For NbMoN2 (R-3m), I searched for the pressure that brings the Fermi velocity to 5.178 ×10⁵ m/s ± 0.010 ×10⁵ m/s. All runs used optB88-vdW in CP2K 2026.2. Structural relaxation was done separately, with r2SCAN, before these runs. Calculations can be carried out at 0, 3, 6, 9 and 12 GPa and at no other setting.

I began with a run at 0 GPa, which gave 4.988 ×10⁵ m/s. I started at the end of the available range and got a value that was too low. That leaves only the settings on one side, and I continued with 3 GPa, which gave 5.053 ×10⁵ m/s. A straight line through the last two runs reaches the target at about 8.8 GPa. The nearest available setting is 9 GPa, which gave 5.177 ×10⁵ m/s. The result lies within the tolerance of the target, so no further runs are needed.